The aim is to identify, among 13 crystals of three elements, a crystal whose maximum zone-centre phonon frequency without LO shift is 519 cm⁻¹ to within 20 cm⁻¹. Candidates are calculated one after another with SevenNet-0 using SevenNet 0.13.0.

Values of volume per atom from earlier calculations are available for all candidates and are shown here.

| candidate | structure | volume per atom (Å³) |
|---|---|---|
| InAuPd | P6_3/mmc | 18.17 |
| Zr3HfS8 | P-4m2 | 20.70 |
| CoRuSn2 | P2_1 | 16.92 |
| YSc2N3 | Immm | 12.65 |
| ScIrSi3 | I4mm | 16.14 |
| ErVC2 | R-3m | 11.79 |
| AlB4N5 | R3m | 6.82 |
| Ag6Si2B | P-62m | 16.66 |
| Al4GaN5 | C2/m | 8.54 |
| TiNbO4 | P2_1/c | 10.51 |
| SrCd2P2 | P-3m1 | 24.47 |
| Fe5Ni2Pt3 | P4/mmm | 12.87 |
| MnFeNi6 | P4/mmm | 11.16 |

The search draws on a tendency seen in earlier results for crystals of three elements, where those with a larger volume per atom mostly have a lower maximum zone-centre phonon frequency without LO shift. The first candidate is SrCd2P2, with a maximum zone-centre phonon frequency without LO shift of 241 cm⁻¹. Since the result is below target, Zr3HfS8 is chosen for its smaller volume per atom of 20.70 Å³. It gives 317 cm⁻¹. The straight line through the two most recent results reaches the target at a volume per atom of about 10.68 Å³. TiNbO4, whose volume per atom of 10.51 Å³ is nearest, yields 507 cm⁻¹. As the result falls within the tolerance, this crystal is the one the search was for.